To find which of 13 crystals of three elements reaches a maximum zone-centre phonon frequency without LO shift of 133.34 cm⁻¹ within 30.00 cm⁻¹, the candidates are calculated one after another with the unnamed code at the PBEsol level. The mean nearest-neighbour distance of each candidate is known from earlier calculations and is listed in the following table.

```
candidate	structure	mean nearest-neighbour distance (Å)
LuPt4P2	P4_2/mnm	2.4134
NaTaO3	R3c	2.0391
Co2NiTe4	spinel	2.4473
MgHgBi	half-Heusler	3.0025
TaInO4	P2/c	1.9633
TaV2N3	P-6m2	2.0903
SiPbO4	I-4	1.7099
CaB3C3	R3m	1.6710
AlGa4Sb5	I-4m2	2.6490
GaAlSb2	C222	2.8066
Ti2SiGe	Pmmm	2.6147
ZrWO4	Pc	2.0333
RuWSi	P-62m	2.4298
```

Among crystals of three elements, earlier results indicate that a larger mean nearest-neighbour distance mostly goes together with a lower maximum zone-centre phonon frequency without LO shift, which served as a guide in selecting the next candidate. TaV2N3 is taken as the first candidate and yields 662.28 cm⁻¹. As the result exceeds the target, the search turns to a crystal with a larger mean nearest-neighbour distance, namely GaAlSb2 (2.8066 Å), and obtains 256.76 cm⁻¹. Because the last value is too high, MgHgBi is chosen next for its larger mean nearest-neighbour distance of 3.0025 Å, yielding 132.53 cm⁻¹. The crystal thus satisfies the requirement, and the search concluded after three runs.